**Setting the lattice parameter a of TiO2 (P6_3/mmc): a search over share of Ti replaced by Sn**

The question is which share of Ti replaced by Sn brings the lattice parameter a of TiO2 (P6_3/mmc) to 5.93 Å, within 0.02 Å. Calculations with rigid-ion Morse in LAMMPS 22 Jul 2025 answer it. The available settings are limited to 0, 25, 50, 75 and 100 %.

The search begins at 0 %, with a result of 5.83 Å. The first run used the setting at one end of the range, and its value came out too low. That leaves only the settings on one side, so 50 % is tried next. It gives 6.05 Å.

A straight line through the last two runs reaches the target at about 23 %. The nearest available setting, 25 %, gives 5.93 Å. The target is 5.93 Å, and this result is within tolerance. The search ends after three runs.